At which pressure does the density of Cr4AlCuS8 (F-43m) come to 4.13 g/cm³, within 0.02 g/cm³? This is determined by calculations with PBE in VASP. Calculations are restricted to the settings 0, 4, 8 and 12 GPa.

Starting at 0 GPa, the result is 3.73 g/cm³. Status: the value is too low. It is known that pressure raises the density. Setting 4 GPa lies on the side this indicates, and its result is 3.88 g/cm³.

Fitting a straight line to the last two results puts the target near 10.7 GPa. A run at 12 GPa, the nearest available setting, yields 4.13 g/cm³. That meets the target of 4.13 g/cm³ within the set tolerance, so no further runs are needed.